Which of 12 crystals of space group Amm2 has an effective electron mass of 0.963 mₑ, within 0.030 mₑ? The effective electron mass is calculated for one candidate at a time with PBEsol in VASP 6.6.1. The crystal structures had been relaxed with PBE before these calculations.

Earlier calculations provide the band gap for every candidate. These values are collected below.

```
candidate     band gap (eV)
MgZnSn4O10             1.18
KScTi2O6               2.49
Ga4Au4TeSe6S           0.59
ScInN2                 0.79
MgZnSi4O10             3.57
Ga4AsP3                1.04
Ba2CaTi3O9             2.21
KLaTi2O6               2.10
Ba3ZrSnPbO9            0.73
Al4AsP3                1.23
CsK5S6                 1.41
Ga4Tl4TeSe6S           0.51
```

For crystals of space group Amm2, earlier results indicate that the effective electron mass is mostly larger when the band gap is larger. The search makes use of this.

1. The first candidate is Al4AsP3, with an effective electron mass of 0.303 mₑ.
2. Since the result is too low, the next candidate should have a larger band gap. We choose CsK5S6, with 1.41 eV, and obtain 0.526 mₑ.
3. This is too low, so a crystal with a larger band gap comes next: KLaTi2O6, whose band gap is 2.10 eV. It gives 0.973 mₑ.

This crystal is therefore the one that was sought, and the search ends after three runs.